We sought the strain along [0001] under uniaxial stress at which the volume per atom of Y3InN4 (R-3m) reached 13.707 Å³ to within 0.009 Å³, using PBEsol calculations in VASP 6.6.1. Only the settings -2.4, -1.6, -0.8 and 0 % were accessible to the calculations.

The first run, at -2.4 %, gave 13.652 Å³.
Because stretching a crystal usually gives it more volume, and the value so far was too low, we moved to -1.6 %. It gave 13.712 Å³.
The value was within the tolerance, which ended the search.
Interpolating between runs, exactly 13.707 Å³ would have been reached at about -1.667 %.